Among 13 crystals that contain titanium, a crystal with a minimum direct gap of 1.166 eV, to within 0.080 eV, was sought. Candidates were calculated one after another with PBE+D3(BJ), using the unnamed code. Values of the mean nearest-neighbour distance for each candidate were available from earlier calculations and are listed in the following table.

```
candidate     structure  mean nearest-neighbour distance (Å)
TiO2           P4_2/mnm                                1.951
TiO2           I4_1/amd                                1.936
TiAsCl             P3m1                                2.500
TiSn3SeS7            Cm                                2.504
TiO2           fluorite                                2.078
Zr3TiSe8           Pmm2                                2.562
TiSnS4            P-3m1                                2.498
TiSiS4            P-4m2                                2.216
LiLaTiO4         P4/nmm                                2.021
HfTi2GeO8          Pmm2                                1.898
Zr2TiSnN4Cl4       Fmm2                                2.201
TiSn2Se3S3         P3m1                                2.579
ZrHf2TiS8          P2/m                                2.497
```

Among crystals that contain titanium, a larger mean nearest-neighbour distance had been found mostly to go with a smaller minimum direct gap in earlier results. The search made use of this trend.

For TiSnS4, the first candidate, the calculated minimum direct gap was 0.548 eV. To raise the result, a candidate with a smaller mean nearest-neighbour distance was selected, namely TiSiS4 (2.216 Å). It gave 1.185 eV. This crystal matched the target of 1.166 eV, and the search ended after two runs.